We look for the biaxial strain in the (001) plane that brings the density of ZrTaCo4Si4 (Cmmm) to 7.90 g/cm³, with a tolerance of 0.02 g/cm³. Each run uses PBEsol in the unnamed plane-wave code. You can run the calculation only at -1.6, -0.8, 0, +0.8 and +1.6 %.

The search begins at 0 %, which gives 8.08 g/cm³. So far the result is too high. We know that stretching a crystal usually lowers its density. This tells us which side to search, and the next run uses +1.6 %, which gives 7.89 g/cm³. That meets the target within the tolerance. The search ends here, after two runs.